We are looking among 11 crystals of space group R3m for one with an effective electron mass of 0.343 mₑ, give or take 0.010 mₑ. Each candidate is calculated separately with AM05 in VASP 6.6.1. The crystal structures were relaxed beforehand with PBEsol, a different method from the one used here.

Earlier calculations provide the band gap for every candidate, listed in the following table.

```
candidate   band gap (eV)
SiC                  1.88
Ga4InAs2P3           0.82
Si4GeSn3C8           0.87
TiSnPb2O6            2.57
ScZnInO4             1.90
YScGaInN4            0.93
Ga3In2P5             0.85
ScZnAlO4             2.58
Zn5Te3S2             0.38
ScZnGaO4             1.82
Si4Ge3SnC8           1.21
```

In earlier results for crystals of space group R3m, the effective electron mass was mostly larger where the band gap was larger. This tells us which candidate to try next.

The first calculation, for Si4GeSn3C8, gives an effective electron mass of 0.319 mₑ. That is too low, so the next pick has a larger band gap: YScGaInN4, at 0.93 eV. It gives 0.342 mₑ. With 0.342 mₑ, YScGaInN4 is within range of 0.343 mₑ. That took two runs.